## Searching crystals that contain silicon for a target maximum zone-centre phonon frequency without LO shift

To find which of 16 crystals that contain silicon reaches a maximum zone-centre phonon frequency without LO shift of 1129 cm⁻¹ within 40 cm⁻¹, the candidates are calculated one after another with Quantum ESPRESSO 7.5 at the PBE level. The mean nearest-neighbour distance of each candidate is known from earlier calculations and is listed in the following table.

| candidate | mean nearest-neighbour distance (Å) |
|---|---|
| CoSi (CsCl type) | 2.409 |
| MoSiC2 (P-4m2) | 1.946 |
| SiGeO4 (I-4) | 1.655 |
| WMoSiC (Pmm2) | 2.290 |
| Si2CO6 (C222) | 1.489 |
| ZrPtSi (half-Heusler) | 2.653 |
| MgSiN2 (Pna2_1) | 1.837 |
| TiSi2O6 (C222) | 1.650 |
| MgNi3Si (Pm-3m) | 2.289 |
| CoSi2 (fluorite) | 2.320 |
| WSi2 (I4/mmm) | 2.613 |
| WMoSiN (Pmm2) | 2.276 |
| SiGe (Imm2) | 2.410 |
| SiO2 (P6_322) | 1.621 |
| SiGe (NiAs type) | 2.642 |
| SiGe5N8 (I-4) | 1.821 |

Earlier results for crystals that contain silicon point to a common trend: where the mean nearest-neighbour distance is larger, the maximum zone-centre phonon frequency without LO shift is mostly lower. This relation guided the choice of candidates.

MgNi3Si is taken as the first candidate and yields 517 cm⁻¹. Too low a result leads next to SiO2, whose mean nearest-neighbour distance of 1.621 Å is smaller, and the calculation gives 1226 cm⁻¹. A straight line through the last two points indicates a mean nearest-neighbour distance of about 1.712 Å, and SiGeO4, whose mean nearest-neighbour distance of 1.655 Å is the nearest among the rest, returns 980 cm⁻¹. The value lies below the target, which points to a candidate whose mean nearest-neighbour distance is smaller. For TiSi2O6, with 1.650 Å, the result is 1127 cm⁻¹. As this result meets the target within the tolerance, this crystal is the one being looked for, and the search was complete after four runs.